Selection of a crystal from crystals that contain aluminium for a set volume per atom

The question addressed was which of 12 crystals that contain aluminium would have a volume per atom of 11.22 Å³ with a tolerance of 0.50 Å³. Calculations with CHGNet 0.3.0 in the chgnet package were performed on one candidate at a time. The following table gives the mean atomic mass of each candidate, which was known before the search began.

```
candidate            mean atomic mass (u)
AlIn3N4 (R3m)                          53
TaAlO4 (P-4m2)                         45
AlGa2N3 (Immm)                         35
Al4Ir2Ru2Mo (P3m1)                     88
SrAl4 (I4/mmm)                         39
ScAlGa2O6 (R3)                         31
LaScAlBiO6 (R3)                        52
AlCoRuSn (P4mm)                        76
GaAlAs2 (R3m)                          62
BaNbAl2O6 (I-42m)                      38
ScAl2InAs4 (P4/mmm)                    64
AlBO3 (R-3c)                           17
```

Earlier work on crystals that contain aluminium had shown a general tendency for a higher mean atomic mass to accompany a larger volume per atom, and the search followed this tendency. The first calculation, for Al4Ir2Ru2Mo, yielded 17.36 Å³. As the value exceeded the target, the next candidate was ScAl2InAs4, whose mean atomic mass was lower at 64 u. The result was 21.16 Å³. Contrary to the rule of thumb, the calculation for ScAl2InAs4 led away from the target. The mean atomic mass was therefore not a complete guide. To lower the result, a candidate with a lower mean atomic mass was selected, namely ScAlGa2O6 (31 u). It gave 10.10 Å³. By a linear estimate from the two latest results, the target corresponds to a mean atomic mass of about 34 u. The closest remaining candidate, AlGa2N3 at 35 u, yielded 9.43 Å³. For AlGa2N3, the result moved in the wrong direction, so the mean atomic mass alone did not determine the outcome. Being too low, the result led to the choice of SrAl4, a crystal with a higher mean atomic mass of 39 u, which yielded 22.35 Å³. Being too high, the result led to the choice of BaNbAl2O6, a crystal with a lower mean atomic mass of 38 u, which yielded 11.14 Å³. This crystal matched the target of 11.22 Å³, and the search ended after six runs.